# Adjusting the pressure to bring PbTiO3 (P4mm) to a target mean nearest-neighbour distance

PbTiO3 (P4mm): which pressure gives a mean nearest-neighbour distance of 2.0321 Å, to within 0.0020 Å? Calculations with PBE in VASP 6.6.1 should answer this. Calculations are limited to the settings 0, 4, 8 and 16 GPa.

Began at 8 GPa and got 2.0226 Å.

Since the value is too low and one run cannot show the trend, a run at 16 GPa follows. It gives 2.0333 Å.

Inside the tolerance, so search finished. Total: two runs.